This exercise looks for a mean nearest-neighbour distance of 2.44 Å, within 0.01 Å, among 10 crystals that contain selenium. Candidates are run one after the other with PBEsol in VASP 6.6.1.

The following table gives the known mean atomic mass for each candidate.

| candidate | structure | mean atomic mass (u) |
|---|---|---|
| Zn3Cd3Te4Se2 | Pm | 100.1 |
| GePbTeSe | R3m | 121.6 |
| Zn2TeSe | I-42d | 84.3 |
| LiGaSe2 | I-42d | 58.7 |
| Mg2ZnHgSe4 | Cm | 78.8 |
| Mg5ZnHg2Se4S4 | Imm2 | 64.5 |
| PtGe3Te2Se2 | C2/m | 103.3 |
| As2Se | I4_1/amd | 76.3 |
| Mg3ZnSeS3 | Pmm2 | 39.2 |
| Te2Se7 | P1 | 89.8 |

Earlier results for crystals that contain selenium show that those with a higher mean atomic mass mostly have a larger mean nearest-neighbour distance. This guides the choice of the next candidate. The search begins with Mg5ZnHg2Se4S4, which gives 2.46 Å. This is too high, so the next candidate has a lower mean atomic mass: LiGaSe2, with 58.7 u. It gives 2.44 Å. The search ends with this crystal, which meets the target after two runs.